## Matching a set minimum direct gap within a group of crystals of four elements

A minimum direct gap of 2.6 eV, within 0.2 eV, is sought among 12 crystals of four elements. Candidates are calculated one after another with HSE06@PBE in GPAW 26.7.0. The crystal structures had been relaxed with r2SCAN before these calculations. The mean atomic mass is already available for each candidate. It is shown in the table.

```
candidate   structure  mean atomic mass (u)
Li3Al2GaO6       C2/m                 20.04
ZnCd3Se2S2       P3m1                 78.08
LiMoBiO6         Imma                 45.32
Al2Ga3InP6         Cm                 46.98
NaMgBO3          C2/c                 17.68
Si3GeSn2N8         Pm                 36.17
Ag6AsPS6           R3                 67.53
YGaIn4N6           P3                 58.50
SrAgSBr        P4/nmm                 76.86
Hf2NbGaO8         I-4                 53.97
Na2HfZnO4        C2/m                 44.23
Al5GaP4N2          Cm                 29.71
```

Earlier results for crystals of four elements show that those with a higher mean atomic mass mostly have a smaller minimum direct gap. This trend guided the choice of candidates.

The search begins with Li3Al2GaO6, which gives 7.4 eV.

The value is too high. The search moves to a higher mean atomic mass. Ag6AsPS6, with 67.53 u, gives 2.5 eV.

Ag6AsPS6 meets the target with 2.5 eV. The search took two runs.